The task is to find the pressure at which the lattice parameter c of WSi2 (I4/mmm) reaches 7.777 Å, within 0.003 Å. We answer this with r2SCAN calculations in VASP. The workflow can run calculations only at 0, 1.5, 3, 4.5 and 6 GPa.

The search begins with a run at 0 GPa, which gives 7.805 Å. The next run uses 1.5 GPa. It was chosen because the value so far is too high and because pressure usually shortens the lattice parameters. The result is 7.792 Å. The linear estimate from the last two runs is about 3.2 GPa, so the next run is at 3 GPa, the nearest available setting. It gives 7.778 Å. With that, the target is reached within the tolerance and the workflow stops.